**Searching crystals that contain silver for a given maximum zone-centre phonon frequency without LO shift**

This search runs through 9 crystals that contain silver one by one. It stops at a maximum zone-centre phonon frequency without LO shift of 295.6 cm⁻¹, within 10.0 cm⁻¹. All calculations use PBE+D3(BJ) in VASP 6.6.1.

Each candidate's mean atomic mass is listed below. No calculation is needed for it.

| candidate | mean atomic mass (u) |
|---|---|
| AgAsBr4 (C2/m) | 84 |
| LuAgPF (R3m) | 83 |
| CuAgBr2 (P-4m2) | 83 |
| AgI (zinc blende) | 117 |
| AgH2N (P4_2/ncm) | 31 |
| InAgSn (half-Heusler) | 114 |
| InAgI4 (P2/m) | 122 |
| ZrAg2WS4 (P3m1) | 77 |
| GaAgSeS (Amm2) | 72 |

For crystals that contain silver, mean atomic mass and maximum zone-centre phonon frequency without LO shift tend to move in opposite directions. Earlier results show a higher mean atomic mass mostly paired with a lower maximum zone-centre phonon frequency without LO shift. This steers the choice. ZrAg2WS4 is calculated first. It gives 425.0 cm⁻¹. The result exceeds the target. So the search moves to a higher mean atomic mass, picking LuAgPF (83 u). The result is 301.3 cm⁻¹. This is the crystal sought. The search ends.